**Crystals that contain mercury: picking a crystal with the desired elastic constant C12**

There are 12 crystals that contain mercury to choose from, and the goal is an elastic constant C12 of 31.31 GPa within 1.00 GPa. Candidates are calculated in turn with PBEsol in the unnamed code. Earlier calculations give the mean nearest-neighbour distance for every candidate, listed below.

| candidate | mean nearest-neighbour distance (Å) |
|---|---|
| ZnHgS2 (P6_3mc) | 2.3754 |
| Cd4HgS5 (I-4) | 2.5231 |
| Mg2Cd2HgTe5 (R3m) | 2.7983 |
| Ag2HgSiTe4 (I-42m) | 2.6284 |
| Cd5HgTe6 (P3m1) | 2.8108 |
| Mg2ZnHgTe4 (I-42m) | 2.6957 |
| Ga2HgTe4 (I-42m) | 2.6746 |
| BaHgSe2 (R-3m) | 2.6277 |
| Mg2ZnHgS4 (I-42m) | 2.3819 |
| Cd4HgTe5 (I-4) | 2.8100 |
| GaCuHg2Te4 (I-4) | 2.6231 |
| GaInHgTe4 (I-4) | 2.6941 |

In earlier results for crystals that contain mercury, the mean nearest-neighbour distance and the elastic constant C12 mostly move in opposite directions. A larger mean nearest-neighbour distance therefore points to a lower elastic constant C12, and that guides the choice. For Mg2ZnHgS4, the first candidate, the result is 56.58 GPa. Too high. The next candidate is Mg2ZnHgTe4, whose mean nearest-neighbour distance is larger at 2.6957 Å, and it gives 35.08 GPa. Linearly, the last two results point to a mean nearest-neighbour distance near 2.7507 Å. The next candidate is Mg2Cd2HgTe5, whose mean nearest-neighbour distance of 2.7983 Å is nearest, and it gives 31.05 GPa. That result is within the tolerance of the target, so this is the crystal the search was after.